For SrCaSn (Pnma), we search for the share of Sn replaced by Ge that gives a band gap of 0.394 eV within 0.007 eV, using PBEsol in GPAW. Runs exist only at the following settings: 0, 25, 50, 75 and 100 %.

The first run, at 50 %, gives 0.324 eV. That is too low, and one run does not show which way to go, so a second run follows at 25 %. It gives 0.292 eV. We reverse the direction and run at 75 %, which returns 0.362 eV. From a linear estimate through the last two points, the target lies near 98 %. We take 100 %, the nearest setting, and get 0.398 eV. The result is close enough to the target, and no further run is needed.

The table below lists every run described above, in the order we made them.

\begin{tabular}{lr}
\hline
share replaced (\%) & band gap (eV) \\
\hline
50 & 0.324 \\
25 & 0.292 \\
75 & 0.362 \\
100 & 0.398 \\
\hline
\end{tabular}